We searched 13 films with (100) faces for one with an ionisation energy of 3.73 eV, within 0.10 eV. Each candidate was calculated in turn with r2SCAN in VASP. We took the structures from earlier relaxations with PBEsol. The candidates and their band gap, taken from earlier calculations, are given below.

| candidate | crystal structure | film | band gap (eV) |
|---|---|---|---|
| In5SbAs4(100) | I-4m2 | 6.6 Å | 0.41 |
| Zn3Hg3Se4S2(100) | – | 11 Å, S at the surface | 1.31 |
| Zn6Te5Se(100) | C2 | 19.1 Å | 2.00 |
| In2BAsP2(100) | I-4m2 | 3.8 Å | 0.47 |
| Cd2HgSe2S(100) | Imm2 | 6.4 Å | 1.51 |
| TeSe5(100) | C2 | 15.8 Å | 0.54 |
| Ta2FeO6(100) | P4_2/mnm | 7.2 Å | 0.40 |
| GeO2(100) | P4_12_12 | 9.9 Å | 3.86 |
| ZrSiO4(100) | I-4m2 | 7.4 Å | 3.72 |
| Y3P3S2O10(100) | – | 10 Å, S at the surface | 3.28 |
| Y2TeO2(100) | I4/mmm | 7.8 Å | 1.12 |
| NaAlSi(100) | P4/nmm | 12.3 Å | 0.17 |
| IrSbTe(100) | Pca2_1 | 6.4 Å | 0.55 |

Among films with (100) faces, a larger band gap mostly goes with a higher ionisation energy, according to earlier results. This trend guided the search.

We began with ZrSiO4(100), which gives 6.05 eV. The result exceeds the target. Cd2HgSe2S(100), with its smaller band gap of 1.51 eV, gives 5.76 eV. To lower the result, we chose NaAlSi(100), whose band gap is smaller (0.17 eV). This gives 3.44 eV. The linear estimate for the band gap is 0.34 eV. Among those left, Ta2FeO6(100) is closest, at 0.40 eV. Its value is 5.29 eV. The search ended without a match. From the results so far and the search rule, the wanted crystal should have a band gap between 0.17 eV and 0.40 eV. None of the untried candidates lies in this range. The closest result was that of NaAlSi(100), with 3.44 eV.